# Search over biaxial strain in the (001) plane for a set minimum direct gap of Ga2AsP (P-4m2)

Target: a minimum direct gap of 1.59 eV for Ga2AsP (P-4m2), within 0.01 eV. To get there, the biaxial strain in the (001) plane is changed and each run is calculated in GPAW with HSE06@PBE. Geometries come from an earlier relaxation with PBE. We can set up runs at -0.5, 0, +0.5 and +1 % and at no other setting.

Starting at −0.5 %, the calculation gives 1.62 eV. First run used the outermost setting, and the value was too high. That leaves settings on one side only. Next: 0 %, which gives 1.59 eV. This meets the target of 1.59 eV. Search ends.